Which of 12 films that contain sulfur has an electron affinity of 1.90 eV, within 0.10 eV? The electron affinity is calculated with PBEsol in VASP, one candidate at a time. From earlier calculations, the band gap is known for every candidate:

\begin{tabular}{lrrr}
\hline
candidate & crystal structure & film & band gap (eV) \\
\hline
ZnIn4P4S(11-20) & R3m & 6.2 Å & 0.62 \\
Be3CdSeS3(11-20) & R3m & 5.4 Å & 1.71 \\
KCSN(010) & Pbcm & 16.4 Å & 4.04 \\
CuInS2(110) & I-42d & 5.8 Å & 0.87 \\
Hg3SeS2(100) & I-4m2 & 6.3 Å & 0.74 \\
Pb5Se3S2(100) & I4/mmm & 8.5 Å & 1.02 \\
K2S(111) & antifluorite & 12.7 Å & 2.16 \\
Li3PS4(100) & I-42m & 11.1 Å & 2.26 \\
Cd3Se2S(11-20) & P-3m1 & 3.9 Å & 0.91 \\
Pb5TeS4(110) & I4/m & 20.1 Å & 0.56 \\
BaAg2S2(11-20) & P-3m1 & 8.6 Å & 1.07 \\
Zn5SeS4(010) & Cm & 7.7 Å & 2.35 \\
\hline
\end{tabular}

For films that contain sulfur, earlier results indicate that the electron affinity is mostly smaller where the band gap is larger, which informs the choice of candidate.

Cd3Se2S(11-20) is the first candidate. Its electron affinity is 4.33 eV. Too high. Next comes KCSN(010), whose band gap is larger at 4.04 eV, and it gives 1.90 eV. The target of 1.90 eV is met by KCSN(010), with 1.90 eV, after two runs.